This section searches 12 crystals that contain aluminium for an electronic permittivity of 8.3, with a tolerance of 0.2. The electronic permittivity is calculated for each candidate in turn, with PBEsol in the unnamed code. Earlier calculations provide the band gap for all candidates, shown in the table.

<table>
<tr><th>candidate</th><th>structure</th><th>band gap (eV)</th></tr>
<tr><td>La2ScAlO6</td><td>C2/m</td><td>4.0</td></tr>
<tr><td>AlP</td><td>zinc blende</td><td>1.5</td></tr>
<tr><td>Li3Al2GaO6</td><td>Cm</td><td>1.5</td></tr>
<tr><td>Al4AsP3</td><td>R3m</td><td>1.2</td></tr>
<tr><td>Al3InAs4</td><td>P-43m</td><td>1.3</td></tr>
<tr><td>AlAgS2</td><td>P6_3/mmc</td><td>1.5</td></tr>
<tr><td>Mg2AlGa3O8</td><td>Cm</td><td>2.8</td></tr>
<tr><td>LuAlO3</td><td>R-3c</td><td>5.1</td></tr>
<tr><td>Y2ScAlO6</td><td>C2/m</td><td>4.2</td></tr>
<tr><td>LaAlO3</td><td>R-3c</td><td>3.9</td></tr>
<tr><td>Mg2Al3GaO8</td><td>Cm</td><td>3.9</td></tr>
<tr><td>Al2O3</td><td>R-3c</td><td>6.0</td></tr>
</table>

In earlier results for crystals that contain aluminium, band gap and electronic permittivity have mostly moved in opposite directions, a larger band gap going with a lower electronic permittivity. This helps decide which candidate to try.

First, LuAlO3 is calculated. Its electronic permittivity is 4.3. The result is below the target. The next candidate, Mg2AlGa3O8, has a smaller band gap of 2.8 eV and gives 3.7. Contrary to the rule of thumb, Mg2AlGa3O8 took the value further from the target. The band gap is evidently not the only factor, and the search goes on. To bring the value up, a crystal with a smaller band gap is chosen: Al4AsP3, at 1.2 eV. It gives 8.6. On a straight line through the two latest results, the target corresponds to a band gap near 1.3 eV. Next is Al3InAs4, the closest of those left at 1.3 eV. It gives 10.6. With Al3InAs4, the value moved the wrong way despite the rule of thumb, showing that the band gap alone does not decide the outcome. The search continues from here. To bring the value down, a crystal with a larger band gap is chosen: AlP, at 1.5 eV. It gives 8.3. With this result the target is met, and the search among the crystals is complete.